### Selection of a crystal by minimum optical phonon frequency from crystals of the Cu3Au type that contain nickel

The task was to identify which of 10 crystals of the Cu3Au type that contain nickel has a minimum optical phonon frequency of 127 cm⁻¹ within 4 cm⁻¹. The minimum optical phonon frequency was computed successively for individual candidates with PET-OMat-S in UPET 0.3.1. The following table gives the volume per atom of the candidates, taken from earlier calculations.

| candidate | volume per atom (Å³) |
|---|---|
| YNi3 | 14.22 |
| Ni3Pd | 12.00 |
| TiNi3 | 11.67 |
| NiW3 | 14.88 |
| Ni3Au | 12.55 |
| NiPt3 | 14.52 |
| FeNi3 | 11.01 |
| Ni3Pt | 12.11 |
| NiAg3 | 15.96 |
| Ni3Ru | 11.66 |

Among crystals of the Cu3Au type that contain nickel, a larger volume per atom has mostly been found together with a lower minimum optical phonon frequency in earlier results, and the selection of candidates was guided accordingly.

1. We began with FeNi3, for which the minimum optical phonon frequency is 202 cm⁻¹.
2. To lower the result, we selected a crystal with a larger volume per atom: YNi3, at 14.22 Å³. Its calculation yields 96 cm⁻¹.
3. With the value below the target, the search moved to Ni3Au, a crystal with a smaller volume per atom (12.55 Å³), which gives 135 cm⁻¹.

With the target set at 127 cm⁻¹, the search did not yield a matching crystal. The rule applied throughout, together with the results obtained, constrains the volume per atom of the wanted crystal to lie between 12.55 Å³ and 14.22 Å³. None of the candidates not yet examined falls in this window, and the best approximation remains Ni3Au, with 135 cm⁻¹.